# Screening crystals of space group P-4m2 for a target bulk modulus

To find a crystal among 12 crystals of space group P-4m2 whose bulk modulus equals 81.94 GPa within 4.00 GPa, we calculated the bulk modulus candidate by candidate using PBEsol in VASP.

The candidates and their mean nearest-neighbour distance, taken from earlier calculations, are summarised in the following table.

| candidate | mean nearest-neighbour distance (Å) |
|---|---|
| Zn2SO | 2.0917 |
| HgCdTe2 | 2.8153 |
| Si3C | 2.0518 |
| Sr2CdSe2F2 | 2.5492 |
| Al3CuAs2S2 | 2.3514 |
| GePbC2 | 2.0735 |
| ZrHf2Si4SnO16 | 1.7123 |
| Al3CuAs2Te2 | 2.4966 |
| AlTlSb2 | 2.7339 |
| Mg2ZnCdO4 | 2.0041 |
| AlBAs2 | 2.2158 |
| MgCdO2 | 2.0376 |

Since earlier results for crystals of space group P-4m2 show that a lower bulk modulus is mostly found where the mean nearest-neighbour distance is larger, the search was directed accordingly.

1. We began with Al3CuAs2Te2, for which the calculation yields 64.77 GPa.
2. The value falls short of the target, and we therefore selected AlBAs2, whose mean nearest-neighbour distance of 2.2158 Å is smaller. Its calculation gives 95.78 GPa.
3. A straight line through the last two results puts the target at a mean nearest-neighbour distance of about 2.3411 Å. Of the candidates left, Al3CuAs2S2 comes nearest, with 2.3514 Å. It gives 79.97 GPa.

Its value matches the target of 81.94 GPa within the tolerance, so this is the crystal that was sought.